Of 14 crystals of three elements, the one whose elastic constant C33 equals 53.7 GPa to within 10.0 GPa is to be identified. Calculations are done singly, with MACE-MPA-0 using MACE. For each candidate, the volume per atom is available from earlier work and is summarised here.

| candidate | structure | volume per atom (Å³) |
|---|---|---|
| Co5Si3Ge2 | P4/mmm | 11.08 |
| Ti2CoMo | P4/mmm | 14.47 |
| GaAgSe2 | I-42d | 25.85 |
| Hf2VCo | P4/mmm | 16.78 |
| Hf3Si3N8 | P-6 | 13.42 |
| Co4Ni5Mo3 | P4/mmm | 11.76 |
| VMoAs2 | P-3m1 | 15.64 |
| NiIr3Si4 | R3 | 12.85 |
| AlIn4Sb5 | R3m | 34.81 |
| TiCr3Si4 | R3 | 13.12 |
| FeCo2Pd2 | I4/mmm | 13.21 |
| MgCdSe2 | P-3m1 | 22.50 |
| Al2Pt9Ge | P4/mmm | 15.21 |
| Cu2AgPt | I-4m2 | 14.46 |

In earlier work on crystals of three elements, crystals with a larger volume per atom have mostly shown a lower elastic constant C33. The next candidate is chosen with this in mind.

The first calculation, for FeCo2Pd2, yielded 173.2 GPa. Too high. Following the rule of thumb, MgCdSe2 was chosen next for its larger volume per atom of 22.50 Å³, and it gave 127.4 GPa. The result exceeds the target. The next candidate is therefore GaAgSe2, whose volume per atom is larger at 25.85 Å³. Its result was 52.5 GPa. This identifies the crystal in question, and no further candidates were examined.